## Sc7InN8 (P2/m): finding the biaxial strain in the (001) plane for a given mean nearest-neighbour distance

The task is to find the biaxial strain in the (001) plane at which Sc7InN8 (P2/m) has a mean nearest-neighbour distance of 2.1982 Å, within 0.0030 Å. The runs use PET-OMat-S+D3(BJ) in UPET 0.3.1. The set of possible settings is fixed. It consists of -3, -1.5, 0, +1.5 and +3 %.

Start at 0 %. Result: 2.2312 Å. Because stretching a crystal usually moves its atoms apart and the current value is too high, the next setting to try is -1.5 %. This yields 2.2152 Å. The last two runs define a straight line. It hits the target near -3.1 %. The run at -3 %, the nearest setting, gives 2.1997 Å. The tolerance is met. The search stops here.